**TeO2 (fluorite): the pressure that gives a wanted width of the top valence band**

We searched for the pressure that brings the width of the top valence band of TeO2 (fluorite) to 3.49 eV within 0.04 eV, using PBEsol in the unnamed code. The possible settings are -2, -1, 0, 1.8, 4.2, 9, 18, 30, 45 and 60 GPa, and no others.

The first run, at 0 GPa, gives 3.35 eV. Since the value is too low and one run leaves the direction open, we test −1 GPa and get 3.32 eV. From a straight line through the last two runs, the estimate is 4.7 GPa. The run at 4.2 GPa, nearest to it, gives 3.50 eV. This lies close enough to the target of 3.49 eV, and the search is complete after three runs.